Using PBE in GPAW, I searched for the biaxial strain in the (0001) plane at which CdZnS2 (P3m1) has a strain normal to the plane of 1.369 %, within 0.200 %. I can only run the calculation at the following settings: -2.4, -1.2, +1.2 and +2.4 %.

A first calculation at +2.4 % gives −1.627 %. So far the value is too low. Since a crystal that is stretched in a plane usually gets thinner across it, I moved to +1.2 %, which gives −0.819 %. A straight line through the last two runs reaches the target at about −2.0 %. The nearest setting available is −2.4 %, which gives 1.664 %. Since the target falls between the results at −2.4 % and +1.2 %, the next run was at −1.2 %, between the two. The result is 0.828 %. The target of 1.369 % lies between the results for −2.4 % and −1.2 %, two neighbouring settings, but neither result is within the tolerance. The closer of the two is −2.4 %, with 1.664 %. A straight line between the two results reaches 1.369 % at about −2.0 %.

The table below records every run, in the order in which I performed them.

```json
[
  {"strain (%)": 2.4, "normal strain (%)": -1.627},
  {"strain (%)": 1.2, "normal strain (%)": -0.819},
  {"strain (%)": -2.4, "normal strain (%)": 1.664},
  {"strain (%)": -1.2, "normal strain (%)": 0.828}
]
```